This section identifies which of 10 crystals that contain rhenium has a mean nearest-neighbour distance of 1.84 Å, within 0.02 Å. We calculated candidates one by one with LDA in the unnamed plane-wave code.

The table lists the mean atomic mass of each candidate, which was already known.

\begin{tabular}{lrr}
\hline
candidate & structure & mean atomic mass (u) \\
\hline
Re3WTe4S4 & R3m & 115.1 \\
ReWS4 & P-6m2 & 83.0 \\
Re2TeSe2S & P3m1 & 115.0 \\
TaRe & Cmmm & 183.6 \\
Re3MoTe4S4 & R3m & 107.8 \\
ReMoSe2S2 & P3m1 & 84.0 \\
TaReW2S8 & P-6m2 & 82.6 \\
NbReS4 & P-6m2 & 67.9 \\
ReMoO6 & P42\_12 & 47.3 \\
ReMoO6 & P4/mmm & 47.3 \\
\hline
\end{tabular}

The choice of candidates followed a trend from earlier results for crystals that contain rhenium. In these, the mean atomic mass and the mean nearest-neighbour distance mostly rise together.

1. The first candidate is TaRe. Its mean nearest-neighbour distance is 2.71 Å.
2. To lower the result, we chose ReMoO6 (P42_12), whose mean atomic mass is lower (47.3 u). This gives 1.85 Å.

Its value matches 1.84 Å within the tolerance, so this crystal is the one we looked for.